This search goes through 12 crystals of space group C2 to find one whose maximum zone-centre phonon frequency without LO shift is 525 cm⁻¹, within 30 cm⁻¹. Candidates are run one at a time with PBEsol in the unnamed code.

To guide the choice, here is the mean atomic mass of every candidate, known before the search.

```
candidate     mean atomic mass (u)
Ga2Cu2Se3S                   66.94
Ag5Sn                       109.68
TaNb3P4                      72.95
SiGeO4                       27.45
HfZnSi2O7                    37.46
Y2TaNbO8                     48.30
InPSe2S2                     61.31
Cd2Sn2AsP3                   78.76
Si5Ge6Pb                     65.28
ZnCu2SiSe2S2                 55.33
AlGaP2Se8                    65.87
YScSi2O7                     27.46
```

The search is guided by a trend seen in earlier results for crystals of space group C2. Those with a higher mean atomic mass mostly have a lower maximum zone-centre phonon frequency without LO shift.

The search begins with Ag5Sn, whose maximum zone-centre phonon frequency without LO shift is 167 cm⁻¹.

The target lies above this result, so the search continues with Cd2Sn2AsP3, which has a lower mean atomic mass of 78.76 u. It yields 331 cm⁻¹.

A straight line through the last two results puts the target at a mean atomic mass of about 42.18 u. Of the candidates left, HfZnSi2O7 comes nearest (37.46 u), and it gives 1119 cm⁻¹.

A linear estimate based on the last two results points to a mean atomic mass of about 68.59 u. The nearest candidate still available is Ga2Cu2Se3S, with 66.94 u. It gives 322 cm⁻¹.

Fitting a straight line to the last two results places the target at a mean atomic mass of about 59.43 u. InPSe2S2, at 61.31 u, is the closest of those left, and its result is 532 cm⁻¹.

Its result is within the tolerance, so the search stops here with this crystal as the answer.